We look for the share of Ge replaced by Ti at which GeO2 (rutile) has a lattice parameter c of 2.9077 Å. A deviation of up to 0.0030 Å is accepted. The calculations use MACE-MPA-0 in MACE. We can run calculations at the following settings only: 0, 25, 50, 75 and 100 %.

A first calculation at 50 % yields 2.9575 Å. This is too high. With one run, the right direction is unknown. The second run uses 75 %. Its result is 2.9587 Å.

The last step went in the wrong direction. A run on the other side, at 25 %, gives 2.9271 Å. The change was in the right direction. It was too small. A run further on, at 0 %, gives 2.9086 Å. The search is complete. At 0 % the result is 2.9086 Å, close enough to 2.9077 Å.